Among 12 crystals that contain zinc, the search looks for an effective electron mass of 0.43 mₑ, within 0.02 mₑ. Each candidate is calculated in turn with PBEsol in GPAW. Structures were relaxed beforehand with PBE. For each candidate, the band gap from earlier calculations is as follows.

```
candidate       structure  band gap (eV)
Zn3CdSe2S2             Pm            0.7
CdZnS2               P3m1            1.1
MgZn3Se4             P3m1            1.2
MgZnSi2O6              R3            4.2
Zn3CdTe3S            Pmm2            0.5
ZnSO4               F-43m            4.3
ZnCdSn2O4              Pm            0.6
Zn3CdTe4             P3m1            0.7
Zn3AlGa2In3O12         Cm            1.2
RbKZn2F6            Fm-3m            3.4
ZnGa2O4            spinel            2.2
ZnIn2O4            spinel            1.1
```

Among crystals that contain zinc, a larger band gap has mostly gone with a larger effective electron mass in earlier results, and the choice follows this.

1. First: Zn3CdTe4, with an effective electron mass of 0.07 mₑ.
2. The result falls short, so the search moves to a larger band gap: RbKZn2F6 (3.4 eV) yields 0.42 mₑ.

This crystal is the one looked for, found after two runs.